**Target band gap of TaNbO5 (C2/m): determination of the strain along [010] under uniaxial stress**

Target: a band gap of 2.039 eV for TaNbO5 (C2/m), within 0.020 eV, set by strain along [010] under uniaxial stress. Runs use PBE in Quantum ESPRESSO. Settings other than -2, -1, 0, +1 and +2 % are not available.

The first run, at 0 %, gives 1.855 eV.

The result falls short of the target, and one run cannot show the way, so a run at -1 % follows. It yields 2.044 eV. At -1 %, 2.044 eV meets the target of 2.039 eV, after two runs.